Which of 12 films that contain oxygen has an electron affinity of 1.988 eV within 0.100 eV? To answer this, the electron affinity was calculated candidate by candidate using LAK in VASP. Atomic positions and cell parameters were taken from earlier relaxations with PBEsol.

The candidates and their band gaps, as obtained in earlier calculations, are as follows.

```
candidate	crystal structure	film	band gap (eV)
SrCO3(001)	Pnma	4.2 Å	4.383
Mg2Ge3O8(100)	–	10 Å, Mg at the surface	4.021
BiAsO4(001)	I4_1/a	11.6 Å	3.276
Ge2SnO6(001)	C2/c	8.0 Å	1.642
ZrTiO4(010)	P2/c	15.4 Å	3.721
Mg2SnO4(010)	Pbam	14.7 Å	3.878
LaCuSeO(100)	P4/nmm	4.0 Å	1.290
LiCoO2(11-20)	R-3m	8.4 Å	0.522
SnSiO4(010)	Cmmm	9.7 Å	1.974
RbTlO(100)	P4/nmm	12.7 Å	0.744
ScInO3(100)	C2/m	11.5 Å	2.595
Al2O3(100)	–	12 Å, Al at the surface	5.297
```

Earlier results for films that contain oxygen show that those with a larger band gap mostly have a smaller electron affinity. This trend guided the choice of candidates.

The first candidate is ZrTiO4(010), with an electron affinity of 4.687 eV.

The value lies above the target. SrCO3(001), whose band gap is larger at 4.383 eV, was calculated next and gives 0.932 eV.

Linear estimate: a band gap of about 4.197 eV. Nearest remaining candidate: Mg2Ge3O8(100), with 4.021 eV. Result: 1.913 eV.

With this result within the tolerance, the search is complete. It required three runs.